Among 12 sheets that contain tellurium, one is sought whose electron affinity equals 4.274 eV within 0.050 eV. Each candidate is calculated in turn with HSEsol in VASP. All structures had first been relaxed using PBE, and these calculations start from the relaxed geometries. The table below lists the band gap of each candidate, taken from earlier calculations.

| candidate | band gap (eV) |
|---|---|
| GeBi2Te4 | 1.31 |
| Sc3SbTe6 | 1.09 |
| InCuTe2 | 1.53 |
| Sb2Te2S | 1.03 |
| MnBiSbTe4 | 1.04 |
| Sc2Sb2Te3SeS2 | 1.19 |
| Sc2Te2Se | 1.41 |
| WMoTe4 | 1.50 |
| Ge4Te3Se | 1.27 |
| WMoTe2Se2 | 1.68 |
| Sc2GeTe4 | 1.51 |
| Hf3TeS5 | 0.70 |

For sheets that contain tellurium, earlier results show a general trend: where the band gap is larger, the electron affinity is mostly smaller. This trend guides the choice.

1. The first calculation is made for Sc3SbTe6 and yields 4.877 eV.
2. The value exceeds the target. The next choice is WMoTe4, which has a larger band gap of 1.50 eV, and the calculation gives 3.693 eV.
3. A straight line through the last two results places the target at a band gap of about 1.30 eV. Of the remaining candidates, GeBi2Te4 comes nearest, with 1.31 eV, and it gives 4.319 eV.

Since this result is within the tolerance of the target value, the search among the candidates is complete.